## Identification of a crystal with a target band gap among crystals of space group P2/c that contain oxygen

Among 8 crystals of space group P2/c that contain oxygen, the one with a band gap of 3.16 eV, within 0.20 eV, was sought. The band gap was calculated for one candidate at a time at the PBEsol level with SIESTA 5.4.2. Values of the volume per atom are available from earlier calculations for all candidates and are collected in the following table.

```
candidate,volume per atom (Å³)
ScTaO4,11.520
LaTaO4,13.548
YTaO4,12.076
NbInO4,12.184
TiSiO4,9.959
MgWO4,11.062
WMoO4,10.788
Co2CuPtO4,9.869
```

For crystals of space group P2/c that contain oxygen, earlier results indicate that the band gap is mostly larger when the volume per atom is larger. This relation was applied in selecting the candidates. The calculation for ScTaO4, chosen as the first candidate, yielded 4.07 eV. The result lay above the target. Accordingly, a candidate with a smaller volume per atom was selected, namely WMoO4 (10.788 Å³), which gave 0.00 eV. Fitting a straight line to the last two results pointed to a volume per atom of about 11.356 Å³. Next was MgWO4, with 11.062 Å³, the nearest available. Result: 3.19 eV. Agreement within the tolerance was thereby obtained, and the search among the crystals was ended after three runs.